We look for the pressure at which Ta4NbVN6 (P-6) has a lattice parameter c of 5.6919 Å, within 0.0020 Å. The runs use PET-OMAD-S in UPET. The available settings are 0, 2.5, 5 and 7.5 GPa. No other settings can be run.

At 0 GPa, the first run gives 5.7186 Å. The current value is too high, and pressure usually shortens the lattice parameters. We therefore try 2.5 GPa and get 5.7043 Å.

A straight line through the last two points gives about 4.7 GPa. The nearest available setting is 5 GPa. It yields 5.6906 Å. This is within the tolerance, so the search ends.

The runs appear below in the order in which they were done.

```
pressure (GPa)   c (Å)
0               5.7186
2.5             5.7043
5               5.6906
```